### TaP (I4_1md): finding the pressure that gives the wanted elastic constant C13

At which pressure does the elastic constant C13 of TaP (I4_1md) come to 145.73 GPa, within 1.00 GPa? We run PET-OMAD-S calculations in UPET 0.3.1 to find out. We restrict the search to 0, 2, 4 and 8 GPa, since the setup allows runs at these settings only.

At 0 GPa, the first calculation yields 138.03 GPa.

At the outermost setting the first run gives a value that is too low. The remaining candidates all lie on one side, and the next run, with 4 GPa, gives 152.42 GPa.

By a linear estimate, the target lies at about 2.1 GPa. The run at 2 GPa, the nearest available setting, gives 145.17 GPa.

This lies within the tolerance, and the search closes after three runs.